Using Quantum ESPRESSO with PBEsol, a series of runs is made to locate the strain along [0001] under uniaxial stress at which the mean nearest-neighbour distance of Cd2TeSe (R-3m) matches 2.8824 Å to within 0.0005 Å. The available runs are restricted to -1.2, 0, +1.2 and +2.4 %.

The first run, at 0 %, gives 2.8791 Å.

It is known that stretching a crystal usually moves its atoms apart. With the present value too low, the search therefore moves to +1.2 %, which returns 2.8821 Å. With this the target of 2.8824 Å is met to within tolerance, and no further runs are needed.